**Screening crystals of four elements for a target isotopically pure lattice thermal conductivity at 300 K**

Search among 10 crystals of four elements for an isotopically pure lattice thermal conductivity at 300 K of 33.02 W/(m K), tolerance 1.00 W/(m K). Method: PBEsol in VASP 6.6.1, one candidate per run.

The table lists the Debye temperature for each candidate, from earlier calculations.

\begin{tabular}{lrr}
\hline
candidate & structure & elastic Debye temperature (K) \\
\hline
Al2GaSb2As & I-4m2 & 295.31 \\
AlGa2In2P5 & R3m & 372.99 \\
Sc2Ga3InN6 & P-3m1 & 607.31 \\
In6SbAs3P2 & P3m1 & 236.23 \\
AlGaPN & Pmc2\_1 & 554.83 \\
Al2GaAs2P & I-4m2 & 394.65 \\
InCd2AgSe4 & I-42m & 178.69 \\
Cd2HgSeS2 & I-4m2 & 185.44 \\
AlGaBP3 & P3m1 & 553.33 \\
AlGa2P2N & Imm2 & 499.84 \\
\hline
\end{tabular}

Earlier results for crystals of four elements show that a higher Debye temperature mostly goes with a higher isotopically pure lattice thermal conductivity at 300 K. This guides the choice.

We start with InCd2AgSe4. Result: 2.81 W/(m K). Too low, so we look for a higher Debye temperature. AlGaPN has 554.83 K. It gives 33.50 W/(m K). This crystal fits the target 33.02 W/(m K). The search ends here, after two runs.